Which of 9 crystals of four elements has a volume per atom of 24.4 Å³, to within 0.5 Å³? We calculate the volume per atom with r2SCAN in VASP 6.6.1, one candidate at a time.

The table below lists the mean atomic mass of each candidate, which is already known.

```
candidate    structure  mean atomic mass (u)
Ni6Pd2SiGe7         Pm                    69
Ti2TaPd3Ge3       Amm2                    90
TiTaMoSi6           P2                    55
ZnAl2GeN4           Pm                    31
Mn8Co4SiGe3      P-43m                    58
Rb2TaNbO6       P4/mmm                    54
Si3Ge4Sn8Pb       P3m1                    96
TiIrW2O8          Cmm2                    61
Cu2HgSnSe4       I-42m                    95
```

Earlier results for crystals of four elements show that those with a higher mean atomic mass mostly have a larger volume per atom. We use this to guide the choice.

First we calculate Mn8Co4SiGe3 and find 13.0 Å³. We fall short of the target, so the next candidate is Si3Ge4Sn8Pb, with a higher mean atomic mass of 96 u. Its result is 29.3 Å³. Joining the last two results by a straight line, we expect the target at a mean atomic mass near 85 u. The closest remaining candidate is Ti2TaPd3Ge3 (90 u), which gives 15.6 Å³. A linear estimate from the last two results points to a mean atomic mass of about 94 u. Of those left, Cu2HgSnSe4 is nearest at 95 u. It gives 24.7 Å³. This is the crystal we were looking for, and the search ends here after four runs.